At which thickness of a film with (110) faces does the electron affinity of AlAs (zinc blende) reach 4.489 eV, to within 0.030 eV? We answer this with PBE calculations in GPAW. Runs are possible only at the following settings: 6.1, 10.1, 14.2 and 18.2 Å.

The search begins with a run at 18.2 Å, which gives 4.340 eV. An extreme setting was used first, and the result was too low. The remaining candidates all lie on one side of it. Next is 10.1 Å, with a result of 4.507 eV. This is within the tolerance, so the search ends here.